### A wanted net spin moment per atom among films that contain chromium

Which of these 12 films that contain chromium has a net spin moment per atom of 0.74 μB, within 0.03 μB? I calculate the net spin moment per atom one candidate at a time, with PBEsol in VASP 6.6.1.

Known mean nearest-neighbour distances of the candidates, from earlier calculations:

\begin{tabular}{lrrr}
\hline
candidate & crystal structure & film & mean nearest-neighbour distance (Å) \\
\hline
CrCuS2(11-20) & R3m & 3.5 Å & 2.2178 \\
CrGeTe2(001) & Pnnm & 4.0 Å & 2.7108 \\
CrSn2(0001) & – & 10 Å, Cr at the surface & 2.7868 \\
Ti2CrN3(001) & Immm & 17.5 Å & 2.0348 \\
NbCrO4(100) & I-4m2 & 7.7 Å & 1.8956 \\
Cr3Mo2B10(11-20) & – & 7 Å, Mo at the surface & 1.8625 \\
CrCdSe2(11-20) & R3m & 6.2 Å & 2.4754 \\
CrAgTeSe(11-20) & R3m & 6.5 Å & 2.4401 \\
BaCr2As2(101) & I4/mmm & 11.5 Å & 2.5745 \\
Cr2SeO3(100) & – & 9 Å, Se at the surface & 1.9204 \\
Nb2MnCrP2(100) & Pmn2\_1 & 7.0 Å & 2.3747 \\
CrO2(100) & – & 9 Å, O at the surface & 1.8239 \\
\hline
\end{tabular}

I rely on a trend seen in earlier results for films that contain chromium: a larger mean nearest-neighbour distance usually means a larger net spin moment per atom. BaCr2As2(101) comes first. It gives 1.02 μB. The result is above the target, so the next pick has a smaller mean nearest-neighbour distance. That is CrCuS2(11-20), with 2.2178 Å, and it gives 0.75 μB. That is the crystal sought. I needed two runs to find it.